## The formation energy of crystals that contain germanium: a search for a target value

There are 11 crystals that contain germanium to choose from. The aim is a formation energy of -2.961 eV/atom, within 0.100 eV/atom. Candidates are calculated one after the other with PBEsol in VASP. For each candidate, the volume per atom has already been calculated. We collect these values here.

| candidate | structure | volume per atom (Å³) |
|---|---|---|
| HfSi4Ge4C | R3m | 18.8 |
| Cu2GeTe2S | P3m1 | 19.2 |
| MgSc2GeO6 | P2_1/c | 10.0 |
| Mg2HfGeO6 | Cm | 10.9 |
| Ir2SiGe | P4/mmm | 13.9 |
| Pt2Ge | P6_3/mmc | 15.3 |
| Sc2TaNbGe4O16 | C2 | 10.0 |
| ZrTi2GeO8 | Cmm2 | 10.7 |
| Ge2Sn2Te3Se | Cm | 27.6 |
| NiRuGe2 | Pmn2_1 | 13.9 |
| Ge4Sn5PbC2 | C2 | 24.3 |

Earlier results for crystals that contain germanium show a pattern. Those with a larger volume per atom mostly have a higher formation energy. This guides the choice of candidates.

The starting candidate is ZrTi2GeO8. The value obtained is -2.846 eV/atom. The value is too high. A smaller volume per atom is called for, so MgSc2GeO6 comes next (10.0 Å³). The result is -2.925 eV/atom. With this result the target is met. The search ends here.